Target: a film height of 3.799 Å ± 0.010 Å for NbW3Se4S4 (single layer). Parameter varied: share of S replaced by Te. Method: SevenNet-l3i5, SevenNet 0.13.0. Calculations can be carried out at the following settings only: 0, 25, 50, 75 and 100 %.

Run 1, at 25 %, gives 3.668 Å. Too low. To learn which direction raises it, the next run is at 75 %, which gives 3.821 Å. The target therefore lies between the results at 25 % and 75 %, so the next run is at 50 %, between the two. It gives 3.794 Å. This is within the tolerance, and the search ends.